Which of 15 crystals of space group P3m1 that contain sulfur has a Debye temperature of 281.5 K, within 10.0 K? The Debye temperature is calculated with PBEsol in Quantum ESPRESSO, one candidate at a time. The table gives the mean atomic mass of every candidate, already known before the search.

\begin{tabular}{lr}
\hline
candidate & mean atomic mass (u) \\
\hline
MgCdHgS3 & 72.2 \\
Cd3TeS2 & 88.2 \\
Zn4Te2SeS & 78.5 \\
Cd6SeS5 & 76.1 \\
Zn2BeS3 & 39.3 \\
Hg2SeS & 128.1 \\
Zn6Te3Se2S & 80.4 \\
Hg6Te3Se2S & 148.0 \\
Zn2HgS3 & 71.3 \\
Cd2HgTeS2 & 102.9 \\
Cd3TeSeS & 96.0 \\
Zn3BeS4 & 41.7 \\
ZnCd2TeS2 & 80.3 \\
Cd6Te3Se2S & 103.9 \\
Zn3CdSeS3 & 60.5 \\
\hline
\end{tabular}

For crystals of space group P3m1 that contain sulfur, a higher mean atomic mass has mostly gone with a lower Debye temperature in earlier results. This guides the choice here.

1. For Zn2BeS3, taken first, the calculated Debye temperature is 419.9 K.
2. Result above target. Next candidate Zn6Te3Se2S, whose mean atomic mass of 80.4 u is higher. It gives 247.7 K.
3. Linear estimate from the last two results: target near a mean atomic mass of 72.3 u. Closest remaining candidate is MgCdHgS3 (72.2 u). Result: 213.2 K.
4. This went the wrong way. MgCdHgS3 does not follow the rule, so there is more to it than the mean atomic mass. Search continues. Since the last result is too low, tried Zn3BeS4 (a lower mean atomic mass, 41.7 u) and got 397.1 K.
5. From a linear estimate the target should lie at a mean atomic mass of about 60.9 u. The nearest candidate still untried is Zn3CdSeS3, at 60.5 u, which gives 287.1 K.

This is the crystal sought (target 281.5 K). Search stopped after five runs.